Finding the biaxial strain in the (001) plane at which Mg3BN3 (P4/mmm) reaches a target density

This section determines which biaxial strain in the (001) plane brings the density of Mg3BN3 (P4/mmm) to 2.904 g/cm³ within 0.009 g/cm³, using HSE06 in VASP. Calculations are available only at -2, -1, 0, +1 and +2 %.

A first calculation at 0 % yields 2.808 g/cm³. So far the value is too low. It is known that stretching a crystal usually lowers its density. The next run accordingly used -2 % and obtained 2.901 g/cm³. This satisfies the tolerance around the target 2.904 g/cm³, and the search concludes after two runs.